## Matching a desired elastic constant C33 within crystals that contain platinum

This search goes through 10 crystals that contain platinum to find an elastic constant C33 of 321 GPa within 10 GPa. The calculations use PBE in SIESTA 5.4.2, one candidate at a time.

Previous calculations give the formation energy of all candidates. They are shown in the following table.

```
candidate  structure  formation energy (eV/atom)
LaPtSb         P-6m2                      -1.106
ZnGa2Pt        P-3m1                      -0.348
PdPtBiSb        P3m1                      -0.285
Li2PtH4       I4/mmm                      -0.472
Na4PtO4         I4/m                      -1.217
Co3PtSi4          R3                      -0.499
ZnAgPt2       P4/mmm                      -0.294
PdPt4           R-3m                      -0.015
ZnPtGe2        P-3m1                      -0.199
CdPtCl6          R-3                      -0.845
```

Among crystals that contain platinum, a higher formation energy mostly goes with a higher elastic constant C33. This is known from earlier results. We use it to choose the next candidate. For ZnAgPt2, the first candidate, the elastic constant C33 is 215 GPa. Too low a result calls for a higher formation energy. The candidate PdPt4, at -0.015 eV/atom, gives 320 GPa. The crystal therefore meets the target. No further candidates were examined.